This search looks for a work function of 4.7 eV, within 0.1 eV, among 9 films with (0001) faces. Each candidate is calculated in turn, using LDA in VASP.

Below is the mean nearest-neighbour distance for each candidate. These values come from earlier calculations.

| candidate | crystal structure | film | mean nearest-neighbour distance (Å) |
|---|---|---|---|
| La3Sc(0001) | P6_3/mmc | 5.7 Å | 3.246 |
| NiPd(0001) | – | 8 Å, Pd at the surface | 2.410 |
| GaP(0001) | R-3m | 12.6 Å | 2.301 |
| AlCoW(0001) | P3_112 | 10.7 Å | 2.484 |
| Te(0001) | P3_121 | 4.0 Å | 2.593 |
| Mg3Sn(0001) | P6_3/mmc | 10.3 Å | 3.058 |
| Ni(0001) | hcp | 12.1 Å | 2.410 |
| Mg3Cd3Sn2(0001) | – | 10 Å, Cd at the surface | 3.066 |
| AlIn2Ni2(0001) | – | 10 Å, Al at the surface | 2.487 |

The search relies on a rule for films with (0001) faces. From earlier results, those with a larger mean nearest-neighbour distance mostly show a smaller work function.

1. First candidate: Te(0001). Result: 4.3 eV.
2. Too low. We pick a candidate with a smaller mean nearest-neighbour distance, NiPd(0001) (2.410 Å). The result is 5.6 eV.
3. The last two results give a linear estimate: a mean nearest-neighbour distance of about 2.537 Å. Of the candidates left, AlIn2Ni2(0001) is closest, at 2.487 Å. It gives 4.5 eV.
4. A straight line through the last two results points to a mean nearest-neighbour distance of about 2.473 Å. So AlCoW(0001), with 2.484 Å, is next. This gives 4.8 eV.

This crystal meets the target of 4.7 eV. The search ends here.